At which strain along [0001] under uniaxial stress does BaTiO3 (R3m) have a transverse strain of 0.104 %, to within 0.020 %? We address this with PBEsol calculations in VASP. Calculations could be carried out at -1.6, -0.8, +0.8 and +1.6 % and at no other settings.

The starting point is +1.6 %. It gives -0.167 %.

The result so far is too low. It is known that a crystal that is stretched in one direction usually shrinks across it. The next run therefore uses -0.8 %. It gives 0.100 %. The tolerance is met, and the search stops after two runs.